We want a crystal with an elastic constant C12 of 40.46 GPa, to within 3.00 GPa, from a list of 12 crystals that contain sodium. The calculations, with MACE-MPA-0 in MACE 0.3.16, go one candidate at a time. For each of the candidates, the formation energy is known from previous calculations:

```
candidate     structure  formation energy (eV/atom)
NaHf2BiO6            R3                      -2.849
Na4OsSN2         P4/mmm                      -0.323
NaSrIn3P4         P-43m                      -0.309
NaAlGe     half-Heusler                      -0.022
NaLiNbO2           P3m1                      -1.748
NaBiSe2             R3m                      -0.583
NaLiTa2O6           R32                      -2.819
Na2SrSnO4         P-6m2                      -1.875
NaNdTa2O6         Fm-3m                      -2.821
NaLaNb2O6        P4/mmm                      -2.777
NaLiNb2O6            R3                      -2.600
Na3AgO2            R-3m                      -0.946
```

Among crystals that contain sodium, a higher formation energy has mostly gone together with a lower elastic constant C12 in earlier results, and the search makes use of this. The calculation for Na4OsSN2, the first candidate, gives 57.92 GPa. The last result lies above the target, which calls for a higher formation energy. The candidate NaAlGe, at -0.022 eV/atom, yields 22.24 GPa. A straight line through the last two results puts the target at a formation energy of about -0.176 eV/atom. Of the candidates left, NaSrIn3P4 comes nearest (-0.309 eV/atom), and it gives 38.95 GPa. The target of 40.46 GPa has now been reached closely enough, and this crystal ends the search after three runs.